The goal here is to find, among 10 crystals that contain sulfur, one with a density of 4.9 g/cm³, within 0.1 g/cm³. Candidates were calculated one after another with PBEsol+D3 in SIESTA 5.4.2. For each candidate the mean atomic mass is already known. It is listed here.

| candidate | structure | mean atomic mass (u) |
|---|---|---|
| BiSI | Pnma | 123 |
| In4Se3S | R3m | 91 |
| Ga4Se3S | R3m | 68 |
| Cd2HgSe2S | I-4m2 | 103 |
| Cd2TeS | P-4m2 | 96 |
| CdZnS2 | R3m | 60 |
| Mg4TeS3 | P3m1 | 40 |
| LiCuS | P4_2/mmc | 34 |
| In4Te2SeS | P3m1 | 103 |
| Al4Se3S | R3m | 47 |

Within crystals that contain sulfur, the mean atomic mass and the density have mostly risen together in earlier results: a higher mean atomic mass, a higher density. That helps decide where to look.

The first candidate is In4Te2SeS, whose density comes out at 5.5 g/cm³. That is too high, so a crystal with a lower mean atomic mass comes next: In4Se3S, with a mean atomic mass of 91 u. It gives 5.4 g/cm³. Since the value is too high, the next candidate should have a lower mean atomic mass. That is Ga4Se3S, at 68 u, and it yields 4.8 g/cm³. So this is the crystal we were after, and no further candidates need checking.